Search among crystals that contain gallium for a wanted volume per atom

This search went through 14 crystals that contain gallium to find one with a volume per atom of 10.98 Å³, within 0.70 Å³, with the volume per atom obtained for each candidate in turn from PET-OMat-S calculations in UPET 0.3.1. The following table lists the mean atomic mass, already known for each candidate.

| candidate | mean atomic mass (u) |
|---|---|
| VGaO3 (R32) | 34 |
| ScAl2GaN4 (P4/mmm) | 28 |
| Ga6As3PN2 (P1) | 59 |
| Ga3Sb2P (I-4m2) | 81 |
| SrZnGaPt (R3m) | 104 |
| GaIn5N6 (P-4m2) | 61 |
| GaInN2 (R-3m) | 53 |
| GaAg (CsCl type) | 89 |
| Li4Ga4SiGe3 (P-43m) | 46 |
| LaGaNi2Si (I4mm) | 71 |
| Sc4GaInN6 (Cm) | 37 |
| AlGa5Sb3As2P (Pm) | 77 |
| Ga2In2Sb3As (Pmm2) | 101 |
| Ga3PN2 (Imm2) | 45 |

We used a trend seen in earlier results for crystals that contain gallium: a higher mean atomic mass mostly went with a larger volume per atom.

GaIn5N6 was taken first, and its volume per atom came out at 15.32 Å³. The result was above the target, and we moved to a lower mean atomic mass with Ga3PN2 (45 u), which gave 14.36 Å³. Since the value was too high, the next candidate had a lower mean atomic mass. This was VGaO3, with a mean atomic mass of 34 u, and it gave 10.44 Å³. VGaO3 met the target of 10.98 Å³ with 10.44 Å³, after three runs.